Which of 9 crystals that contain sulfur has a lattice thermal conductivity at 300 K of 4.84 W/(m K), within 0.50 W/(m K)? To answer this, we calculated the lattice thermal conductivity at 300 K of the candidates one at a time, with PBEsol in GPAW. For each candidate we already had the mean atomic mass, as shown in the following table.

<table>
<tr><th>candidate</th><th>structure</th><th>mean atomic mass (u)</th></tr>
<tr><td>AlPS4</td><td>I-4</td><td>31.03</td></tr>
<tr><td>KLiS</td><td>P4/nmm</td><td>26.03</td></tr>
<tr><td>Li2S</td><td>antifluorite</td><td>15.31</td></tr>
<tr><td>Na4SeS</td><td>P4/mmm</td><td>33.83</td></tr>
<tr><td>CsNaS</td><td>P4/nmm</td><td>62.65</td></tr>
<tr><td>RbYS2</td><td>R-3m</td><td>59.62</td></tr>
<tr><td>CsKS</td><td>P4/nmm</td><td>68.02</td></tr>
<tr><td>RbLaS2</td><td>R-3m</td><td>72.12</td></tr>
<tr><td>CaS</td><td>rock salt</td><td>36.07</td></tr>
</table>

The selection was guided by the trend seen earlier for crystals that contain sulfur, in which a higher mean atomic mass mostly comes with a lower lattice thermal conductivity at 300 K.

A first calculation, for CsNaS, yielded a lattice thermal conductivity at 300 K of 1.35 W/(m K). With the value below the target, we moved to CaS, whose mean atomic mass of 36.07 u is lower, and found 27.48 W/(m K). Drawing a straight line through the two most recent results points to a mean atomic mass of roughly 59.10 u. Among the candidates left, RbYS2 lies closest, at 59.62 u, and its calculation returned 4.23 W/(m K). Taken together, the results so far and the rule that guided the search place the wanted crystal at a mean atomic mass between 36.07 u and 59.62 u, yet none of the untried candidates falls in that range, so the search ends here without a match. The closest result was that of RbYS2, at 4.23 W/(m K).